The question is at which biaxial strain in the (010) plane the in-plane stress of Zr3HfN4 (Cmmm) reaches -7.388 GPa, within 1.000 GPa. I answered it with PBE calculations in Quantum ESPRESSO 7.5. For this I'm restricted to runs at -1.6, -0.8, +0.8 and +1.6 %.

I started at +1.6 % and got 8.787 GPa.
At this point the value is too high. Since more stretching needs more tensile stress, I moved to -0.8 %, which gave -5.170 GPa.
That step went the right way but not far enough, so I went further, to -1.6 %. It gives -10.891 GPa.
Neither -1.6 % nor -0.8 % is within the tolerance, although -7.388 GPa lies between their results and there is no setting in between. -0.8 % is the closest, giving -5.170 GPa. Linear interpolation gives about -1.11 % for the target.